A change in volume per atom of 2.828 %, within 0.100 %, is sought among 15 hafnium-doped crystals that contain oxygen. For this purpose, the candidates are calculated individually with the unnamed code at the r2SCAN+rVV10 level. Values of distance to the site's neighbours from earlier calculations are given below for all candidates.

```
candidate	crystal structure	defect	mean distance to neighbours (Å)
ZrTiO4	P2/c	Hf-doped, cell of 36 atoms	2.07
ScTaO4	P2/c	Hf-doped, cell of 24 atoms	2.09
InGaZnO4	R3m	Hf-doped, cell of 49 atoms	2.11
LiLa2FeO6	R-3	Hf-doped, cell of 40 atoms	2.43
BaZrO3	cubic perovskite	Hf-doped, cell of 40 atoms	2.09
WO3	P4/nmm	Hf-doped, cell of 32 atoms	2.02
PbTiO3	P4mm	Hf-doped, cell of 40 atoms	2.25
Sr3V2O8	R-3m	Hf-doped, cell of 26 atoms	1.91
LaVO4	P2_1/c	Hf-doped, cell of 24 atoms	1.97
YVO4	I4_1/a	Hf-doped, cell of 24 atoms	1.96
Y3TaO7	Cmcm	Hf-doped, cell of 44 atoms	2.06
BiVO4	I4_1/a	Hf-doped, cell of 24 atoms	2.23
NbVO5	Cm	Hf-doped, cell of 28 atoms	2.05
ScVO4	I4_1/amd	Hf-doped, cell of 48 atoms	1.93
In2Si2O7	C2/m	Hf-doped, cell of 33 atoms	2.09
```

The choice of the next candidate was guided by earlier results for hafnium-doped crystals that contain oxygen, according to which the change in volume per atom mostly falls as the distance to the site's neighbours rises.

The search is started with Hf-doped Y3TaO7, which gives 0.403 %. Since the value is too low, the search moves to a smaller distance to the site's neighbours. For Hf-doped ScVO4, with 1.93 Å, 2.018 % is obtained. This result is too low, so a crystal with a smaller distance to the site's neighbours is taken next: Hf-doped Sr3V2O8, with a distance to the site's neighbours of 1.91 Å. It gives 3.634 %. A distance to the site's neighbours between 1.91 Å and 1.93 Å is indicated by the search rule together with the results obtained so far. Since no untried candidate has a distance to the site's neighbours within these bounds, no further calculations were carried out. The closest result, 3.634 %, was obtained for Hf-doped Sr3V2O8.